The share of Si replaced by C at which the mean nearest-neighbour distance of Si (diamond) equals 1.8691 Å, to within 0.0400 Å, is found by calculations in LAMMPS 22 Jul 2025 with MEAM. Runs can be carried out at 0, 37.5, 50 and 100 % and at no other setting.

Starting at 37.5 % gives 2.0025 Å. The value lies above the target. With only one run, the direction is unknown, so 100 % is tried next. It yields 1.5400 Å.

Fitting a straight line to the last two runs gives roughly 56 %. The closest setting is 50 %, where the value is 1.8877 Å. The tolerance is met, so no further run is needed.

For reference, the runs are tabulated here in the order in which they were carried out.

| share replaced (%) | mean nearest-neighbour distance (Å) |
|---|---|
| 37.5 | 2.0025 |
| 100 | 1.5400 |
| 50 | 1.8877 |